The task is to set the share of Ge replaced by Sn so that the band gap of GeSiC2 (P-6m2) is 0.716 eV, give or take 0.050 eV. We use r2SCAN+rVV10 calculations in the unnamed plane-wave code. The runs are limited to 0, 33.3, 66.7 and 100 %.

The first result, at 0 %, is 1.781 eV. The search started at one end of the range, and the result was too high. That leaves only the settings on one side. I chose 66.7 % for the next run. The result was 1.041 eV. A linear estimate from the last two runs gives about 96 %. The closest setting we have is 100 %. The run there gives 0.710 eV. This is within the tolerance, and the search is finished.

Table of all runs, in the order they were carried out:

```
share replaced (%)  band gap (eV)
0                           1.781
66.7                        1.041
100                         0.710
```